Target: volume per atom of 33.5 Å³, tolerance 1.0 Å³. Candidates: 15 crystals of space group Pmma. Method: PBE. Program: the unnamed code. Calculations are made one candidate at a time.

The following table gives the mean atomic mass of every candidate, which is available in advance.

| candidate | mean atomic mass (u) |
|---|---|
| BP | 20.9 |
| NaF | 21.0 |
| RbRe | 135.8 |
| TiAl | 37.4 |
| ZrTa2N4 | 72.7 |
| GaAs | 72.3 |
| AgW | 145.9 |
| KZr | 65.2 |
| Bi | 209.0 |
| BaBe3H6 | 17.0 |
| AuIr | 194.6 |
| Te | 127.6 |
| Ge | 72.6 |
| CoSi | 43.5 |
| NiGe | 65.7 |

Earlier results for crystals of space group Pmma show that those with a higher mean atomic mass mostly have a larger volume per atom. This guides the choice of candidates. The search begins with TiAl, which gives 16.3 Å³. Since the value falls short of the target, the search moves to a higher mean atomic mass. RbRe, at 135.8 u, gives 33.3 Å³. This crystal meets the criterion, which concludes the search.